The task is to find out at which pressure the minimum direct gap of SnPbO3 (cubic perovskite) equals 2.02 eV, within 0.04 eV, using calculations with LDA in PySCF 2.15.1. A different method, PBE, was used earlier to relax the crystal structures. The available settings are 0, 3, 6 and 9 GPa, and runs can only be done at these values.

At 0 GPa, the first calculation gives 1.52 eV. Here is what we know so far: the first run used the end of the range, and its value is too low. The remaining settings all lie on one side of it. Trying 3 GPa next, we get 1.77 eV. A linear estimate based on the last two runs points to about 6.0 GPa. At 6 GPa, the nearest available setting, the result is 2.01 eV. This falls within the tolerance, so the search is finished.